This search looks for the pressure that gives NiP (Pbca) a shortest interatomic distance of 2.200 Å, with a tolerance of 0.002 Å. All runs use PBEsol in the unnamed code. The available settings are limited to -2, -1, 0, 0.3, 0.7, 1.5, 3, 5, 7.5 and 10 GPa.

The run at 0 GPa comes first and gives 2.220 Å.

So far the value was too high. The next setting, 1.5 GPa, lies on the side indicated by the fact that pressure usually brings the atoms closer together. Its result was 2.215 Å.

A straight line through the last two runs reaches the target at about 6.00 GPa. The nearest available setting, 5 GPa, gives 2.201 Å.

The target is reached at 5 GPa, with 2.201 Å. In total, three runs were needed.